In this example we search 15 crystals of space group Cmmm that contain oxygen for a Young's modulus of 293.7 GPa, allowing 6.0 GPa, and we calculate the Young's modulus of one candidate at a time with PBE in the unnamed plane-wave code. The following table summarises the mean nearest-neighbour distance for all candidates, as obtained in earlier calculations.

| candidate | mean nearest-neighbour distance (Å) |
|---|---|
| NbOsO4 | 2.0145 |
| NbRuO4 | 2.0144 |
| Hf2Sn3O10 | 2.0935 |
| ZrSiO4 | 1.8664 |
| SiGeO4 | 1.8233 |
| W2MoO9 | 1.9123 |
| TaTeO | 2.3183 |
| BaSrPb2O6 | 2.2969 |
| Ba2SrZr2SnO9 | 2.2526 |
| Hf2SiGeO8 | 1.8892 |
| NaLaZr2O6 | 2.1924 |
| HfGeO4 | 1.9598 |
| NbGeO4 | 1.9436 |
| InPO4 | 1.7883 |
| NbWO4 | 2.0074 |

Earlier results for crystals of space group Cmmm that contain oxygen show that those with a larger mean nearest-neighbour distance mostly have a lower Young's modulus, and this guides our choice among the candidates. For the first candidate, NbOsO4, the Young's modulus comes to 263.0 GPa. Since the value is too low, the search turns to a smaller mean nearest-neighbour distance, choosing NbGeO4 (1.9436 Å). It gives 297.4 GPa. This crystal thus meets the target of 293.7 GPa within the tolerance, and the search is complete after two runs.